## Screening crystals that contain aluminium for a target minimum direct gap

Our task is to find, among 9 crystals that contain aluminium, a crystal whose minimum direct gap is 3.56 eV, within 0.10 eV. Each candidate is calculated in turn with OFR2, using VASP 6.6.1.

The formation energy of each candidate is known from earlier calculations and is listed below.

```
candidate      structure  formation energy (eV/atom)
Ba2Al3GaO8            P3                      -2.892
Sr2NbAlO6          Fm-3m                      -3.135
HfAlAu      half-Heusler                      -0.583
LaLuAl2O6         P4/mmm                      -3.313
Ba2Al3InO8            P3                      -2.772
Al3BP2N2           P-4m2                      -0.837
AlGaAu2S4            I-4                      -0.534
TiAlAu      half-Heusler                      -0.497
ZrAlAu      half-Heusler                      -0.636
```

Among crystals that contain aluminium, a higher formation energy has mostly gone together with a smaller minimum direct gap in earlier results, and this guides our choice.

The first candidate is Al3BP2N2, and its minimum direct gap comes out as 0.61 eV.

Too low, then, and so the next candidate should have a lower formation energy. We take LaLuAl2O6 (-3.313 eV/atom) and find 3.51 eV.

This is the crystal we were looking for, and the search ends here after two runs.